**Finding the biaxial strain in the (100) plane that gives NbAlO4 (P2_12_12) the wanted volume per atom**

Problem: at which biaxial strain in the (100) plane does the volume per atom of NbAlO4 (P2_12_12) reach 10.12 Å³, to within 0.01 Å³? We answer this with PBEsol calculations in Quantum ESPRESSO 7.5. Keep in mind that calculations are available only at -1, -0.5, 0, +0.5 and +1 %, so the answer has to be one of these settings.

We start at 0 % and obtain 10.17 Å³.

So far the result is too high. Recall that stretching a crystal usually gives it more volume. Following that, we try -1 % next and obtain 10.07 Å³.

From the last two runs, a linear estimate gives roughly -0.50 %. The closest available choice is -0.5 %, where we find 10.12 Å³.

That is within the tolerance, which ends the search after three runs.